Target: a lattice parameter c of 5.6994 Å for Zr2HfTiN4 (P2/m), within 0.0200 Å. Variable: share of N replaced by S. Method: r2SCAN in the unnamed code. The available settings are limited to 0, 6.25, 12.5 and 25 %.

The first run, at 6.25 %, gives 5.5679 Å. This is below the target. To find which way to go, a second run follows at 0 %. It gives 5.5138 Å. From a straight line through the two latest results, the target is expected near 21.4 %. At 25 %, the nearest setting available, the result is 5.7429 Å. Since the target falls between the results at 6.25 % and 25 %, the next run is at 12.5 %. It gives 5.6208 Å. Result: no suitable setting. The target, 5.6994 Å, is bracketed by 12.5 % and 25 %, which are adjacent among the available settings. Neither is within tolerance. The nearest value, 5.7429 Å, comes from 25 %. Interpolating linearly gives about 20.5 %.

Complete run log, in sequence:

| share replaced (%) | c (Å) |
|---|---|
| 6.25 | 5.5679 |
| 0 | 5.5138 |
| 25 | 5.7429 |
| 12.5 | 5.6208 |